# Selecting a crystal from crystals that contain oxygen by its density of states near the Fermi level

This section asks which of 11 crystals that contain oxygen reaches a density of states near the Fermi level of 0.545 states/eV per atom, to within 0.020 states/eV per atom. Candidates are calculated one by one with rev-vdW-DF2 in VASP. The structures were not relaxed at the level used here. They were relaxed beforehand with PBE. For all candidates, the mean atomic mass is known in advance. It is listed in the following table.

| candidate | mean atomic mass (u) |
|---|---|
| SrRuO3 (I4/mcm) | 47 |
| Y2BiO2 (I4/mmm) | 84 |
| Bi4SbBrO4 (C2/m) | 110 |
| ZnCuPb2O4 (P4/mmm) | 76 |
| BaReO3 (P6_3/mmc) | 74 |
| VO2 (rutile) | 28 |
| NbMoO5 (Amm2) | 38 |
| MgCuPb2O4 (P4/mmm) | 71 |
| HfV2O6 (C222) | 42 |
| CdCuPb2O4 (P4/mmm) | 82 |
| Sr2TiRuO6 (I4/m) | 42 |

Within crystals that contain oxygen, earlier results show a trend. Those whose mean atomic mass is higher mostly have a density of states near the Fermi level that is lower. This trend guides which candidate is taken next. Beginning with Bi4SbBrO4, the calculated density of states near the Fermi level is 0.079 states/eV per atom. A result that is too low calls for a lower mean atomic mass. The candidate HfV2O6 has 42 u. It yields 0.257 states/eV per atom. Since the result is too low, VO2 is chosen next for its lower mean atomic mass of 28 u. It yields 0.533 states/eV per atom. With this result, the target of 0.545 states/eV per atom is met within the tolerance. The crystal sought has thus been found.